Screening crystals of space group I-4m2 for a target Fermi velocity

Here the candidates are 11 crystals of space group I-4m2, and the target is a Fermi velocity of 6.980 ×10⁵ m/s within 0.300 ×10⁵ m/s. We compute it with PBEsol in VASP for one crystal at a time. Earlier calculations give the volume per atom of each candidate, as listed in the table below.

| candidate | volume per atom (Å³) |
|---|---|
| TiAlAgRu | 14.82 |
| SnBi | 30.00 |
| FeCo2Ni | 10.56 |
| PdSi | 15.19 |
| MnFePt2 | 13.62 |
| TaAl2Ir | 15.11 |
| TiGaAgRu | 14.74 |
| GaSi | 16.53 |
| NbNiSi2 | 13.29 |
| NiPtGe | 14.86 |
| TaAl2Co | 14.15 |

For crystals of space group I-4m2, earlier results suggest a simple rule: a larger volume per atom usually means a higher Fermi velocity. We let this rule steer the search.

Our first candidate, TaAl2Ir, gives 3.470 ×10⁵ m/s.

With the value too low, the next choice is GaSi, which has a larger volume per atom of 16.53 Å³ and gives 11.660 ×10⁵ m/s.

From the last two results, a linear estimate gives a volume per atom of about 15.72 Å³. Among the crystals not yet calculated, PdSi is closest with 15.19 Å³. Its result is 6.790 ×10⁵ m/s.

We have found the crystal we were looking for, after three runs.